### Volume per atom of Cu4I3Cl (Cm) as a function of pressure

This record follows a search for the pressure that brings the volume per atom of Cu4I3Cl (Cm) to 23.743 Å³, within 0.090 Å³. All runs used PET-OMat-S+D3(BJ) in UPET 0.3.1. Keep in mind that runs exist for 0, 0.5, 1 and 2 GPa only.

We start at 0 GPa, which gives 24.493 Å³.

At this point the result is too high. It is known that pressure lowers the volume per atom. The search therefore continues with 1 GPa, and the value becomes 24.004 Å³.

A straight line through the last two runs reaches the target at about 1.53 GPa. The nearest setting available is 2 GPa, which gives 23.569 Å³.

Neither 1 GPa nor 2 GPa, which are adjacent settings, gives a result within the tolerance, although 23.743 Å³ falls between their results. Of the two, 2 GPa is closer, with 23.569 Å³. A linear estimate places the crossing at about 1.60 GPa.

The following table gathers the runs discussed above and keeps the order in which they were made.

```
pressure (GPa)  volume per atom (Å³)
0                             24.493
1                             24.004
2                             23.569
```